Target: a density of 3.1 g/cm³, give or take 0.5 g/cm³. Candidates: 9 crystals of space group Fm-3m. Method: LDA in the unnamed plane-wave code, one crystal per run.

The mean atomic mass is known for all candidates. Here it is:

```
candidate   mean atomic mass (u)
Cu3Sn                       77.3
Fe3Rh                       67.6
Mg2FeH6                     12.3
FeNi3                       58.0
Cs2InAgCl6                  70.1
Ta3Ru                      161.0
MgRe3                      145.7
Cs2AgBiBr6                 106.2
MgCd3                       90.4
```

For crystals of space group Fm-3m, earlier results point one way: a higher mean atomic mass mostly comes with a higher density. The choice of candidate follows this.

We start with Cu3Sn, which gives 9.6 g/cm³.

Too high. So next a crystal with a lower mean atomic mass: Mg2FeH6, whose mean atomic mass is 12.3 u. It gives 3.0 g/cm³.

That fits, so the search stops with this crystal after two runs.